Searching among films that contain germanium for a given ionisation energy

The task was to find which of 11 films that contain germanium had an ionisation energy of 6.15 eV, within 0.10 eV. The ionisation energy was calculated with rev-vdW-DF2 in VASP for one candidate at a time. The crystal structures used here had been relaxed beforehand with PBE.

The following table gives the band gap of the candidates, which had been calculated earlier.

```
candidate        crystal structure                     film  band gap (eV)
Mg2GeSe3(11-20)              P-3m1                    7.9 Å           1.21
SiGe4Sn(11-20)                P3m1          4.1 Å, H-capped           1.68
GeTe(11-20)                      –  13 Å, Ge at the surface           0.65
SiGeO4(010)                   Cmmm                   12.4 Å           2.14
Ge2PbTe3(11-20)                  –  13 Å, Pb at the surface           0.45
GeO2(001)                        –    9 Å, O at the surface           0.47
GeSn(110)              zinc blende          6.6 Å, H-capped           0.76
Ge2SnTe3(11-20)                  –  13 Å, Sn at the surface           0.16
SiGe2Sn(11-20)                 R3m          8.3 Å, H-capped           0.88
Mg2TiGeO6(0001)                  –   9 Å, Ge at the surface           3.38
CdGe2Te3(11-20)                  –  13 Å, Cd at the surface           0.42
```

For films that contain germanium, earlier results had shown that a larger band gap mostly went with a higher ionisation energy. The next candidate was chosen with this in mind. The first candidate was SiGeO4(010), with a calculated ionisation energy of 8.04 eV. Because the result was too high, the search turned to a smaller band gap. GeSn(110), with a band gap of 0.76 eV, gave 4.81 eV. From a straight line through the last two results, the target corresponded to a band gap of about 1.33 eV. Among the candidates left, Mg2GeSe3(11-20) was nearest at 1.21 eV. Its result was 5.06 eV. The value was too low. The next candidate therefore had a larger band gap: SiGe4Sn(11-20), with 1.68 eV, which gave 5.11 eV. After four runs, the search ended without a match. Based on the results so far and the rule that guided the search, the wanted crystal should have had a band gap between 1.68 eV and 2.14 eV, but none of the untried candidates fell in that range. The closest result was that of SiGe4Sn(11-20), at 5.11 eV.